At which biaxial strain in the (100) plane does the volume per atom of Bi2Sb4Te7Se2 (Cm) reach 30.889 Å³, within 0.100 Å³? To answer this, calculations with PET-MAD-S 1.6+D3(BJ) in UPET are run at several settings. For this question we are restricted to runs at -3, -1.5, 0, +1.5 and +3 %.

Starting at 0 %, we obtain 32.196 Å³.

The result up to this point is too high. It is known that stretching a crystal usually gives it more volume, so the setting has to be shifted accordingly, and with -1.5 % the calculation gives 31.489 Å³.

Drawing a straight line through the two latest results, we expect the target near -2.8 %. We therefore run at -3 %, the closest setting available, and obtain 30.824 Å³.

That is within the tolerance around the target of 30.889 Å³, which brings the search to an end.